Target: a mean nearest-neighbour distance of 2.449 Å ± 0.001 Å for TaWSe2S2 (single layer). Runs with PBEsol in VASP vary the strain along the line at right angles to a shortest lattice vector under uniaxial stress until the target is met. Runs are possible only at -1.6, -0.8, 0, +0.8 and +1.6 %.

A run at 0 % opens the search with 2.454 Å. The current result is too high. It is known that stretching a crystal usually moves its atoms apart. This points to -1.6 %, which gives 2.449 Å. With this result inside the tolerance, the search ends. It takes two runs in all.